# A set volume per atom sought among crystals that contain selenium

The question was which of 11 crystals that contain selenium came to a volume per atom of 26.65 Å³, within 0.40 Å³. Candidates were calculated one after the other with PBE+D3(BJ) in VASP. The table gives the known mean atomic mass of every candidate.

```
candidate,structure,mean atomic mass (u)
AlSe4,P4/mmm,68.57
LiSe2,fluorite,54.96
In3Se,Cu3Au type,105.86
HfTeSe,P3m1,128.35
BiSe,rock salt,143.98
SnSe,CsCl type,98.84
Sn4Se3,P-1,101.68
SnSe,I4/mmm,98.84
Hf5Se8S2,Cm,105.89
SnSe2,CdI2 type,92.22
P2Se2O,P-6m2,47.18
```

Among crystals that contain selenium, a higher mean atomic mass had mostly gone with a larger volume per atom in earlier results. The search was steered by this. The search began with BiSe. Result: 28.07 Å³. Above target, so the search went to Hf5Se8S2, whose mean atomic mass of 105.89 u is lower. Result: 23.82 Å³. The last two results, joined by a straight line, placed the target near a mean atomic mass of 131.25 u. The nearest candidate left, HfTeSe at 128.35 u, was run next and gave 26.47 Å³. The value fell within the tolerance, so the search ended with this crystal.